**Crystals that contain thallium: looking for a suitable density of states near the Fermi level**

I looked for one of 9 crystals that contain thallium with a density of states near the Fermi level of 0.899 states/eV per atom within 0.020 states/eV per atom, calculating the candidates one by one with r2SCAN in the unnamed code. For the geometries, I used structures that had been relaxed with PBE beforehand. The mean atomic mass of each candidate, which was already available, is shown in the table that follows.

| candidate | mean atomic mass (u) |
|---|---|
| TlPt5Pb (P4/mmm) | 198 |
| GaTlCo4Re2 (R-3m) | 110 |
| La3Ga2TlPd3 (P-6) | 120 |
| Al2Tl2CoAu (R-3m) | 120 |
| La3Ga2TlPb3 (P3) | 154 |
| ErTlTeSe (R3m) | 145 |
| NaTl (Fd-3m) | 114 |
| La3Ga2In3Tl (P-6) | 123 |
| Mn2GaTlCo4 (R-3m) | 77 |

Past results for crystals that contain thallium show the mean atomic mass and density of states near the Fermi level moving in opposite directions for the most part, with a higher mean atomic mass generally meaning a lower density of states near the Fermi level. That shaped the order of the search.

ErTlTeSe was calculated first and gave a density of states near the Fermi level of 0.199 states/eV per atom. Since the result is below the target, I picked Mn2GaTlCo4, whose mean atomic mass is lower, at 77 u. It came out at 0.896 states/eV per atom. This crystal fits the target, so no further candidates needed checking.